The question addressed was at which biaxial strain in the (0001) plane the mean nearest-neighbour distance of Si5Sn7 (P3m1) attains 2.5777 Å, within 0.0009 Å. It was answered by GFN1-xTB calculations performed with tblite. For this search, computations are limited to the settings -3, -2, -1 and 0 %.

The first run, at 0 %, gave 2.5908 Å. A value that is too high has been obtained up to this point. Since stretching a crystal usually moves its atoms apart, the setting −2 % is selected next, and the result is 2.5781 Å. This lies within the tolerance, and the search is ended.